Of 10 crystals that contain zinc, which reaches a band gap of 1.0 eV (tolerance 0.1 eV)? Each candidate is calculated in turn with PW91 in GPAW 26.7.0. Before these calculations, each structure was relaxed with PBE.

The mean atomic mass is already known for each candidate:

| candidate | structure | mean atomic mass (u) |
|---|---|---|
| Zn2TeSe | R3m | 84.3 |
| Zn3Hg3Sn2S8 | P3m1 | 80.7 |
| Zn4TeSeS2 | Pm | 66.5 |
| Zn5BeTeS5 | P3m1 | 52.0 |
| Zn2GeSnN4 | Pc | 47.3 |
| ZnCuS2 | Pmc2_1 | 48.3 |
| Zn2CdHg3S6 | P3m1 | 86.4 |
| Mg2ZnCdAgAu | P3m1 | 88.5 |
| ZnIr3N | Pm-3m | 131.2 |
| ZnCO3 | R-3c | 25.1 |

For crystals that contain zinc, mean atomic mass and band gap have mostly moved in opposite directions in earlier results: a higher mean atomic mass, a smaller band gap. Candidates are picked accordingly. Starting with Zn2CdHg3S6, the band gap comes out as 0.2 eV. A lower mean atomic mass should raise the result. Candidate Zn4TeSeS2 (66.5 u) gives 0.8 eV. Linear estimate from the last two results: mean atomic mass about 59.9 u. Closest remaining candidate Zn5BeTeS5 (52.0 u) gives 1.0 eV. This crystal meets the target within tolerance, found after three runs. End of search.